**The Debye temperature across crystals of space group Pmmn and how to hit a target**

We search 13 crystals of space group Pmmn for a Debye temperature of 456 K, within 10 K, calculating one candidate after another with r2SCAN as implemented in the unnamed code.

Earlier calculations give the volume per atom of each candidate, as listed below.

```
candidate	volume per atom (Å³)
ScZrN2	11.70
V2O5	12.74
CuIr	13.19
NiSi	11.32
HfTiN2	10.65
VPdPt	14.26
HfVN2	10.07
Gd4BiSbO4	20.54
MgCo2O4	9.47
Nb2O5	14.03
Ta2O5	13.81
InBi	29.87
VNi4Mo	11.56
```

The choice is guided by earlier results for crystals of space group Pmmn: those whose volume per atom is larger mostly have a Debye temperature that is lower.

Starting with InBi, the calculation gives 140 K.

With the result below the target, we try Gd4BiSbO4, whose volume per atom of 20.54 Å³ is smaller. Its result is 250 K.

Since the result is below the target, the next candidate should have a smaller volume per atom. We pick Ta2O5 (13.81 Å³), which gives 406 K.

From a linear estimate based on the last two results, the target lies at a volume per atom of about 11.65 Å³. Among those left, ScZrN2 is nearest (11.70 Å³) and gives 801 K.

A linear estimate from the last two results points to a volume per atom near 13.54 Å³. The nearest remaining candidate is CuIr, at 13.19 Å³, which yields 335 K.

A straight line through the last two results puts the target at a volume per atom of about 12.80 Å³. Of the remaining candidates, V2O5 (12.74 Å³) comes closest, and it gives 456 K.

This crystal fits the target of 456 K, which ends the search.